# Locating the biaxial strain in the (0001) plane at which Cu2SeS (P3m1) attains a target density

At what biaxial strain in the (0001) plane does Cu2SeS (P3m1) attain a density of 5.40 g/cm³, to within 0.01 g/cm³? Calculations with PET-OMat-S in UPET are used to answer this. Within this study, a crystal can be evaluated at -1, 0, +1 and +2 % only.

The first run, at +2 %, gives 5.16 g/cm³. The result up to this point is too low. Given that stretching a crystal usually lowers its density, the setting +1 % is examined next. It gives 5.24 g/cm³. A linear estimate from the last two runs places the target near −1.0 %. The closest setting available is −1 %, which yields 5.40 g/cm³. The result lies within the tolerance, so the search is concluded.